Aim: among 13 crystals of the CsCl type, find one with a Fermi velocity of 6.395 ×10⁵ m/s, within 0.500 ×10⁵ m/s. Candidates are calculated one by one with AM05 in SIESTA 5.4.2. Values of volume per atom for the candidates come from earlier calculations and are given below.

| candidate | volume per atom (Å³) |
|---|---|
| WMo | 15.5 |
| CoSi | 10.4 |
| ScAg | 19.4 |
| FeNi | 11.0 |
| SrTl | 33.3 |
| YAu | 22.1 |
| AlRu | 13.2 |
| CdAu | 18.3 |
| AgRu | 15.0 |
| FePd | 13.5 |
| GaCo | 11.5 |
| FePt | 13.7 |
| MgIn | 23.2 |

Among crystals of the CsCl type, a larger volume per atom has mostly gone with a higher Fermi velocity in earlier results. The search uses this as a guide, within crystals of the CsCl type. The first candidate is AgRu, with a Fermi velocity of 3.645 ×10⁵ m/s. That is too low, so next comes a crystal with a larger volume per atom: CdAu, at 18.3 Å³. It gives 16.361 ×10⁵ m/s. Joining the last two points with a straight line gives a volume per atom near 15.7 Å³. WMo, with 15.5 Å³, is nearest among the rest and gives 6.424 ×10⁵ m/s. This is the crystal in question, and the search ends.